Target: a band gap of 2.835 eV within 0.100 eV, among 9 crystals that contain oxygen. Each candidate is calculated in turn with PBEsol+D3 in GPAW. Crystal structures relaxed with PBE+D3(BJ) before these calculations.

Candidates and their known mean atomic mass:

| candidate | structure | mean atomic mass (u) |
|---|---|---|
| CuSnO2 | P4mm | 54 |
| As5P3O12 | P1 | 33 |
| InClO | Pmmn | 55 |
| AlHO2 | Pnnm | 15 |
| MgSnO2 | Pm | 44 |
| MgSnO2 | P4mm | 44 |
| ZnSn3O4 | I4mm | 61 |
| ZnSnO2 | P4mm | 54 |
| Bi2Te2O | P4/nmm | 138 |

Previous results for crystals that contain oxygen mostly pair a higher mean atomic mass with a smaller band gap, and candidates are chosen accordingly.

For ZnSn3O4, the first candidate, band gap is 1.197 eV. Since the target is undershot, the next candidate is As5P3O12, whose mean atomic mass is lower at 33 u, and it returns 2.860 eV. This crystal is the one looked for, and the search ends here.